Which biaxial strain in the (0001) plane gives LiNiO2 (R-3m) a density of 4.803 g/cm³, within 0.010 g/cm³? To find out, we calculate the density with PBEsol in VASP 6.6.1 at several settings. The choice is restricted to 0, +1.2, +2.4 and +3.6 %, since these are the only settings at which a run can be made.

The first run, at +3.6 %, gives 4.698 g/cm³.
So far the value is too low. Physics gives a clear hint here: stretching a crystal usually lowers its density. Following that hint, we move to +1.2 % and obtain 4.840 g/cm³.
The target lies between the results at +1.2 % and +3.6 %, so we try +2.4 %, which lies between them. It gives 4.768 g/cm³.
The target of 4.803 g/cm³ lies between the results for +1.2 % and +2.4 %, two neighbouring settings, but neither result is within the tolerance. The closer of the two is +2.4 %, with 4.768 g/cm³. A straight line between the two results reaches the target at about +1.8 %.